The question is: what biaxial strain in the (0001) plane brings the volume per atom of Cd4Te2SeS (P3m1) to 30.37 Å³, to within 0.06 Å³? The calculations use Stillinger-Weber in LAMMPS 22 Jul 2025. The available settings are -1.5, -0.75, 0, +0.75 and +1.5 %. Values between them cannot be run.

Run 1 is at +0.75 % and gives 30.23 Å³.

At this point the result is too low. It is known that stretching a crystal usually gives it more volume. Applying this, the next setting is +1.5 %, and the run gives 30.54 Å³.

The target of 30.37 Å³ lies between the results of +0.75 % and +1.5 %. These two settings are neighbours, so there is nothing left to try between them, and neither result is within the tolerance. The closer result belongs to +0.75 %, at 30.23 Å³. By linear interpolation, the target would be reached at about +1.09 %.